## Screening crystals of space group Pm-3n for a target band gap

Sought here is a crystal among 8 crystals of space group Pm-3n with a band gap of 2.6 eV, within 0.1 eV. Values come from PBE in the unnamed code, one candidate at a time.

From earlier calculations, each candidate has a known shortest interatomic distance:

| candidate | shortest distance (Å) |
|---|---|
| GaN | 1.970 |
| V3Si | 2.351 |
| Mo3Si | 2.453 |
| GaAs | 2.506 |
| Ge | 2.709 |
| ZnO | 2.000 |
| InP | 2.593 |
| AlN | 1.899 |

Among crystals of space group Pm-3n, earlier results show that a larger shortest interatomic distance mostly goes with a smaller band gap, and the choice follows this. The first candidate is GaAs, and its band gap comes out as 0.0 eV. Below target, so the search moves to a smaller shortest interatomic distance: AlN at 1.899 Å gives 2.6 eV. With a result matching 2.6 eV, this crystal is the one looked for. It took two runs.